Among 10 silver-doped crystals, we search for a substitution energy of 1.72 eV, with a tolerance of 0.30 eV. The substitution energy is calculated for one candidate after another, with PBE in Quantum ESPRESSO. For each candidate, the distance to the site's neighbours is already known from earlier calculations. The table shows these values.

\begin{tabular}{lrrr}
\hline
candidate & crystal structure & defect & mean distance to neighbours (Å) \\
\hline
MnSe & NiAs type & Ag-doped, cell of 36 atoms & 2.779 \\
CoNi2S4 & I4\_1/amd & Ag-doped, cell of 28 atoms & 2.414 \\
Zr2Au & I4/mmm & Ag-doped, cell of 27 atoms & 3.090 \\
Na2Pt & Cmcm & Ag-doped, +1.5\% biaxial strain in the (10-10) plane, cell of 24 atoms & 3.246 \\
PdIr2 & I4/mmm & Ag-doped, cell of 27 atoms & 2.770 \\
Sr2TiSnO6 & I4/m & Ag-doped, cell of 40 atoms & 2.886 \\
ZnBeO2 & I-42d & Ag-doped, cell of 40 atoms & 2.175 \\
Si3GeO8 & Cmmm & Ag-doped, cell of 24 atoms & 2.012 \\
NaAu2 & cubic Laves & Ag-doped, cell of 24 atoms & 2.803 \\
Ni & fcc & Ag-doped, cell of 27 atoms & 2.561 \\
\hline
\end{tabular}

I used a trend from earlier results for silver-doped crystals. In these, a larger distance to the site's neighbours mostly comes with a lower substitution energy.

Our first candidate is Ag-doped Ni, with a calculated substitution energy of 1.22 eV.

That value is too low. We move to a smaller distance to the site's neighbours and take Ag-doped CoNi2S4, whose distance to the site's neighbours is 2.414 Å. The result is 1.24 eV.

Since the result is too low, we look for a smaller distance to the site's neighbours. Ag-doped ZnBeO2 has 2.175 Å. Its result is 3.80 eV.

At this point no candidate is left to try in the expected range. The search rule and the earlier results put the distance to the site's neighbours of the wanted crystal between 2.175 Å and 2.414 Å. The closest we found was Ag-doped CoNi2S4, at 1.24 eV. The search ends without a crystal that fits.